Which of the crystals of four elements has the wanted volume per atom

Among 9 crystals of four elements, we looked for one with a volume per atom of 20.0 Å³, allowing 0.6 Å³, and evaluated the candidates one by one with PBEsol in SIESTA 5.4.2.

For each candidate the mean atomic mass was known beforehand, as the table shows.

<table>
<tr><th>candidate</th><th>mean atomic mass (u)</th></tr>
<tr><td>Y2Au2S3O (Pm)</td><td>85.49</td></tr>
<tr><td>Li2NbAgO4 (P-6m2)</td><td>34.83</td></tr>
<tr><td>Cd4TeSe2S (Pm)</td><td>95.91</td></tr>
<tr><td>CdCu2SnTe4 (I-42m)</td><td>108.58</td></tr>
<tr><td>Ba2TaFeO6 (Fm-3m)</td><td>60.74</td></tr>
<tr><td>InNi3AgBi (P3m1)</td><td>101.29</td></tr>
<tr><td>Ca3Zr3In2N2 (P-4m2)</td><td>65.16</td></tr>
<tr><td>Si2GeSnO8 (Immm)</td><td>31.29</td></tr>
<tr><td>Sr2TiSnO6 (Fm-3m)</td><td>43.78</td></tr>
</table>

Among crystals of four elements, a higher mean atomic mass has mostly gone with a larger volume per atom in earlier results, and this guides which candidate to try.

We started with Ba2TaFeO6, which gives 13.2 Å³. Too low, so a higher mean atomic mass was needed next. Y2Au2S3O, with a mean atomic mass of 85.49 u, yields 20.3 Å³. The result falls within the tolerance, so this is the crystal the search was looking for.